Picking out one of the films with (10-11) faces by its surface energy

Suppose we want a crystal with a surface energy of 0.567 J/m², give or take 0.050 J/m², among 11 films with (10-11) faces. We calculate the surface energy of the candidates one by one with PBE, using VASP 6.6.1. The table below lists the mean nearest-neighbour distance for each candidate, taken from earlier calculations.

| candidate | crystal structure | film | mean nearest-neighbour distance (Å) |
|---|---|---|---|
| Al4Co(10-11) | R-3m | 7.3 Å | 2.51 |
| AlCu(10-11) | R-3m | 7.2 Å | 2.48 |
| BaCd2P2(10-11) | P-3m1 | 6.9 Å | 2.74 |
| Al2S3(10-11) | R-3c | 7.5 Å | 2.35 |
| Al3Cu2(10-11) | R-3m | 9.8 Å | 2.52 |
| Rb2O(10-11) | R-3m | 14.6 Å | 2.73 |
| Bi(10-11) | R-3m | 11.3 Å | 3.12 |
| In2Sb3(10-11) | P-3m1 | 10.7 Å | 2.99 |
| Li2SnN2(10-11) | P-3m1 | 10.1 Å | 2.11 |
| In2O3(10-11) | R-3c | 9.2 Å | 2.09 |
| ZnSnO3(10-11) | R-3 | 8.8 Å | 2.01 |

Our choice was guided by earlier results for films with (10-11) faces, which show that those with a larger mean nearest-neighbour distance mostly have a lower surface energy. The calculation for Al2S3(10-11), the first candidate, gives 0.116 J/m². Since we are below the target, we look for a smaller mean nearest-neighbour distance. For ZnSnO3(10-11) it is 2.01 Å, and the result is 1.453 J/m². From a linear estimate based on the last two results, a mean nearest-neighbour distance of about 2.24 Å should reach the target. The best match left is Li2SnN2(10-11), at 2.11 Å, which gives 0.719 J/m². In all, three runs were made. Read together with the rule behind the search, their results put the mean nearest-neighbour distance of the wanted crystal between 2.11 Å and 2.35 Å. No remaining candidate has a mean nearest-neighbour distance in that range, so the search ends without a result. The closest was Li2SnN2(10-11), at 0.719 J/m².